Our question is which of 15 crystals of space group P-6m2 that contain nickel has a volume per atom of 13.1 Å³, allowing a tolerance of 0.2 Å³. We calculate the volume per atom with PBEsol in VASP, one candidate after another.

Before calculating anything, we collect the known mean atomic mass of every candidate in a table.

```
candidate   mean atomic mass (u)
Al2Ni7Sn2                  63.84
NiPtRh6                   108.90
YGaNi3Bi                   90.61
Ni4GeSn                    71.02
MnFeNi2                    57.04
MgNi4Si2Pb                 65.31
FeCo4Ni3                   58.46
Ni4SiSn                    63.59
Co2NiCu                    60.03
Mn2CoNiGe2                 62.13
Mn2CoNiSi2                 47.28
Co3NiCu3Ag                 66.75
Al3Ni                      34.91
DyFeNi4                    75.52
InNi2Ag3                   92.64
```

Earlier results for crystals of space group P-6m2 that contain nickel show that those with a higher mean atomic mass mostly have a larger volume per atom as well, and we can use this to guide our choice. Our first choice is InNi2Ag3. Its volume per atom turns out to be 15.3 Å³. This is too high, so we next try a crystal with a lower mean atomic mass: Ni4GeSn, whose mean atomic mass is 71.02 u. It gives 12.5 Å³. Estimate by straight line: mean atomic mass ≈ 75.65 u. Next DyFeNi4 (75.52 u): 13.1 Å³. This crystal therefore meets the target of 13.1 Å³ within the tolerance, and the search stops after three runs.